# Screening crystals that contain calcium for a target density

I have 14 crystals that contain calcium to choose from, and I want one with a density of 4.03 g/cm³ within 0.20 g/cm³. I compute the density for one candidate at a time, with PET-OMat-S in UPET 0.3.1. The candidates are listed below with their known values of mean atomic mass.

| candidate | mean atomic mass (u) |
|---|---|
| CaCdSeS (Pmm2) | 65.88 |
| CaSnN2 (R-3m) | 46.70 |
| Ca2SnPb3Sb2 (P-4m2) | 133.00 |
| Ca2TaVO6 (P4/mmm) | 40.80 |
| CaAl2Si2 (P-3m1) | 30.04 |
| CsRbCa2Cl6 (P4/mmm) | 51.12 |
| BaCaLi2Bi2 (P-3m1) | 101.54 |
| Ca3Pb (Cu3Au type) | 81.86 |
| CaHfAl2O6 (Imm2) | 36.85 |
| CaHF (P-43m) | 20.03 |
| CaLaAl8 (Cmmm) | 39.48 |
| Sr2CaTeO6 (C2/m) | 43.89 |
| Ca2SeS (P-6m2) | 47.80 |
| CaTl (CsCl type) | 122.23 |

I used a trend from earlier results for crystals that contain calcium. Those with a higher mean atomic mass mostly also have a higher density.

The first calculation, for BaCaLi2Bi2, gives 5.64 g/cm³. Since the result is too high, I moved to CaCdSeS, whose mean atomic mass is lower at 65.88 u. The result is 3.56 g/cm³. A straight line through the last two results puts the target at a mean atomic mass of about 73.94 u. Of the remaining candidates, Ca3Pb comes nearest (81.86 u), and it gives 4.12 g/cm³. This crystal meets the target of 4.03 g/cm³, and I stopped the search here.